At which thickness of a hydrogen-capped film with (10-10) faces does SiC (wurtzite) reach an electron affinity of 1.99 eV, to within 0.03 eV? This is settled by LDA calculations run in VASP. Only 5.3, 8, 10.6 and 13.3 Å are available as settings for the runs.

At 13.3 Å, the first calculation returns 2.65 eV. With the starting run at the edge of the range and its value too high, all remaining candidates lie on one side. Result for 8 Å: 2.34 eV. That step went the right way but not far enough, so the next run goes further, to 5.3 Å. It gives 1.97 eV. That is within tolerance, so the search stops here.

The table below collects every run so far, in order of execution.

```
thickness (Å),electron affinity (eV)
13.3,2.65
8,2.34
5.3,1.97
```